# The volume per atom of Fe3Ni2 (C2/m) as a function of biaxial strain in the (100) plane

The question addressed is which biaxial strain in the (100) plane brings the volume per atom of Fe3Ni2 (C2/m) to 10.96 Å³, within 0.02 Å³. Answers are obtained from PBEsol calculations carried out in VASP 6.6.1. Within this study, a crystal can be evaluated at -2.4, -1.2, 0, +1.2 and +2.4 % only.

The search begins at +2.4 %, where the result is 11.12 Å³. The result up to this point is too high. Given that stretching a crystal usually gives it more volume, the setting 0 % is examined next. It gives 10.90 Å³. Drawing a straight line through the two most recent points, one expects the target at roughly +0.7 %. The run at +1.2 %, the nearest available setting, gives 10.97 Å³. This is within the tolerance around the target, and no further runs are needed. The search required three runs in total.

The runs described above are listed below in the order in which they were carried out.

```
strain (%)  volume per atom (Å³)
2.4                        11.12
0                          10.90
1.2                        10.97
```